Adjustment of biaxial strain in the (0001) plane for a prescribed mean nearest-neighbour distance of Al2CdSnO6 (P-3m1)

The biaxial strain in the (0001) plane at which the mean nearest-neighbour distance of Al2CdSnO6 (P-3m1) comes to 1.900 Å, within 0.001 Å, is sought. Calculations were performed with r2SCAN+D3(BJ) in VASP. No settings other than -1.5, -0.75, 0, +0.75 and +1.5 % were considered in the calculations.

The search is started at 0 %, where 1.905 Å is obtained. The next run used -1.5 %, which gave 1.896 Å. This setting was chosen on the side indicated by physics, since stretching a crystal usually moves its atoms apart and the preceding value was too high. By a linear estimate from the last two runs, the target lies at about -0.83 %. The run is made at the nearest available setting, -0.75 %, and gives 1.900 Å. The target 1.900 Å is thereby reached within the tolerance, and no further runs were made.